The volume per atom of Zr3HfO8 (I-42m) depends on the strain along [001] under uniaxial stress. Target: 11.452 Å³, tolerance 0.007 Å³. Each run is a SevenNet-0+D3(BJ) calculation in SevenNet 0.13.0. The calculations cover 0, +0.5, +1 and +1.5 %. No other settings are available.

First run, at 0 %: 11.362 Å³.

The last result was too low. The next step follows because stretching a crystal usually gives it more volume. It is +0.5 %, which gives 11.406 Å³.

A straight line through the last two runs reaches the target at about +1.02 %. The nearest available setting is +1 %. It gives 11.451 Å³.

That meets the target of 11.452 Å³ within the tolerance. No further runs are needed.

The table gives every run described above, in order of execution.

| strain (%) | volume per atom (Å³) |
|---|---|
| 0 | 11.362 |
| 0.5 | 11.406 |
| 1 | 11.451 |